PBEsol calculations in VASP 6.6.1 are used to find the biaxial strain in the (001) plane at which the mean nearest-neighbour distance of TaPb2BiO6 (Amm2) equals 2.0605 Å to within 0.0006 Å. Runs are available at -2.25, -1.5, -0.75 and 0 % and at no other settings.

The search opens with a run at -0.75 %, which gives 2.0651 Å. The value obtained so far is too high. Since stretching a crystal usually moves its atoms apart, the next run uses -1.5 %, which gives 2.0619 Å. Since the last step helped but did not go far enough, we move on in the same direction to -2.25 %. The result is 2.0588 Å. The search ends without a match. The target of 2.0605 Å falls between the results of -2.25 % and -1.5 %, which are adjacent among the available settings, yet neither comes within the tolerance. Of the two, -1.5 % is closer, at 2.0619 Å, and linear interpolation puts the target near -1.84 %.